The effective hole mass of W3MoSe4S4 (P3m1) is to be brought to 0.766 mₑ, within 0.006 mₑ, by choosing the strain along [1-100] under uniaxial stress. PBE+D3(BJ) calculations in VASP are used. Runs can be made at -2.4, -1.2, 0, +1.2 and +2.4 % only.

The search starts at 0 %. This gives 0.826 mₑ. This exceeds the target. A second run is needed to find the direction. At +2.4 %, the value is 0.768 mₑ. The result lies within the tolerance. No further runs were needed.